Search over biaxial strain in its plane for a target electron affinity in Bi2S3 (single layer)

This record follows a search for the biaxial strain in its plane that brings the electron affinity of Bi2S3 (single layer) to 5.532 eV, within 0.020 eV. All runs used PBEsol in ABINIT. Calculations are available only at the following settings: 0, +1.2, +2.4 and +3.6 %.

We start at 0 %, which gives 5.399 eV. With the first run at the edge of the range and its value too low, there is just one direction left. We continue with +1.2 % and obtain 5.544 eV. With this result the target of 5.532 eV is met, and the search ends. Between the runs, the value should pass exactly 5.532 eV at about +1.10 %, judging by interpolation.